**Tuning the density of CdSnBr4 (C2/m) by share of Br replaced by I**

At which share of Br replaced by I does the density of CdSnBr4 (C2/m) reach 5.20 g/cm³, within 0.02 g/cm³? This was determined by rev-vdW-DF2 calculations in VASP. The available settings are limited to 0, 25, 50, 75 and 100 %.

The first run, at 0 %, gives 4.83 g/cm³. The value from the first run, taken at an end of the range, was too low. Since the search cannot go further in that direction, it proceeds to 50 %, where the value is 5.04 g/cm³.

Moving in the same direction, the search continues at 75 %, as the previous step fell short. The result is 5.19 g/cm³. This value meets the target within the tolerance, and the search is therefore complete.